Out of 16 crystals that contain boron, we want the one with an effective hole mass of 0.57 mₑ, within 0.04 mₑ. Candidates are calculated in turn with r2SCAN, using GPAW. Structure relaxation was done first, with PBEsol, and the values here build on those structures.

Earlier calculations provide the minimum direct gap for every candidate, listed in the following table.

```
candidate,minimum direct gap (eV)
AlBN2 (P3m1),5.56
BPSe4 (I-4),1.83
GaBP2 (R3m),1.52
GaInBP3 (P3m1),0.41
AlBP2 (P3m1),1.57
GaIn2BN4 (Pm),1.08
GaBP2 (P-4m2),0.93
AlBP2 (R3m),1.79
Al2GaBN4 (Pm),4.30
Al2B2AsP3 (Amm2),0.80
BPS4 (I-4),2.68
YGa4BN6 (P3m1),2.16
B4SbAsP2 (Pmm2),0.92
AlB3P2N2 (P3m1),0.95
LuBO3 (R-3c),6.14
Ga4InBN6 (P3m1),1.17
```

The choice follows a trend seen for crystals that contain boron. Earlier results show that a larger minimum direct gap mostly comes with a larger effective hole mass.

1. The first calculation, for GaBP2 (P-4m2), gives an effective hole mass of 0.24 mₑ.
2. That is too low, so the next pick has a larger minimum direct gap: BPS4, at 2.68 eV. It gives 0.56 mₑ.

That is close enough to 0.57 mₑ. This crystal is the answer, and the search took two runs.